For HfAlGaMoO8 (Cm), the biaxial strain in the (010) plane is sought at which the strain normal to the plane equals −0.8 % within 0.2 %. The search uses PBEsol as implemented in VASP 6.6.1. Runs may be carried out at -2.4, -1.2, +1.2 and +2.4 %, and at no other settings.

A first calculation at −2.4 % returns 1.6 %. The value so far is too high. Since a crystal that is stretched in a plane usually gets thinner across it, the next setting lies on the side this indicates, and −1.2 % gives 0.8 %. The last two points, joined by a straight line, meet the target at around +1.2 %. Taking the nearest available setting, +1.2 %, the result is −0.7 %. This is within tolerance of the target, so the search ends here.

A summary of the runs, in the order in which they were undertaken, is given in the following table.

```
strain (%),normal strain (%)
-2.4,1.6
-1.2,0.8
1.2,-0.7
```